We searched for the pressure at which the band gap of In2Si2O7 (C2/m) equals 2.966 eV to within 0.020 eV. All runs used LDA as implemented in GPAW 26.7.0. The crystal structures had been relaxed beforehand with a different method, PBEsol. The accessible settings are restricted to 0, 3, 6 and 12 GPa.

The initial run at 12 GPa resulted in 3.275 eV.

Starting at the limit of the range, the first run gave too high a value. The remaining settings all lie on one side of it. Of these, 3 GPa comes next. Its run gives 2.954 eV. This lies within the tolerance of the target value. No further runs are needed.